Target: a density of 8.31 g/cm³ (tolerance 0.03 g/cm³) for Nb4Se3S (P-6m2), to be reached by adjusting the pressure. Method PBEsol, code unnamed. No settings other than 0, 5, 10 and 15 GPa can be run.

The first run, at 0 GPa, gives 7.87 g/cm³. Pressure raises the density. With the value too low, 10 GPa is the next setting, and it yields 8.32 g/cm³. This matches the target within tolerance. Two runs in total.